Finding the strain along [001] under uniaxial stress that gives Mo2TeS3 (Cm) a prescribed band gap

Calculations with LDA in CP2K are used to determine the strain along [001] under uniaxial stress at which the band gap of Mo2TeS3 (Cm) equals 0.482 eV, within 0.005 eV. The crystal structures had been relaxed with PBE+D3(BJ) before these calculations were made. The settings at which a calculation may be performed are restricted to 0, +1, +2 and +3 %.

A starting value of 0.577 eV is obtained at 0 %.

At the first setting, which lies at one end of those available, the value is too high. It follows that the next candidate is +2 %. This run gives 0.513 eV.

A straight-line estimate from the last two runs gives approximately +3.0 %. The nearest possible setting, +3 %, is taken, and a value of 0.481 eV results.

The result agrees with the target within the tolerance, so the search is stopped after three runs.